**Finding the right pressure for a chosen mean nearest-neighbour distance in C (diamond)**

We look for the pressure that gives C (diamond) a mean nearest-neighbour distance of 1.5368 Å, within 0.0010 Å. Each run is an r2SCAN calculation in VASP 6.6.1. Runs were possible at a fixed set of settings only. These were 0, 5, 10, 15 and 20 GPa.

A first calculation at 0 GPa gives 1.5423 Å. It is known that pressure usually brings the atoms closer together. With the value too high, the search turns to 10 GPa. The result there is 1.5314 Å.

Draw a straight line through the last two points. It reaches the target near 5.0 GPa. At 5 GPa, the nearest option, the result is 1.5368 Å. The value is within the tolerance. No further runs are needed.